We determine, through calculations with rev-vdW-DF2 in CP2K, the pressure at which the lattice parameter b of Ge2BiSb3Te8 (Cm) equals 4.2349 Å within 0.0070 Å. Only the settings 0, 1, 2, 3 and 4 GPa were available for the calculations, and any answer must be drawn from them.

At 1 GPa, the initial run gives 4.3362 Å. The value so far was too high. Because pressure usually shortens the lattice parameters, the next run used 2 GPa, which gave 4.3061 Å. Drawing a straight line through the last two results places the target near 4.4 GPa. The run at 4 GPa, the nearest possible setting, gives 4.2388 Å. This lies within the tolerance, so the search ends here.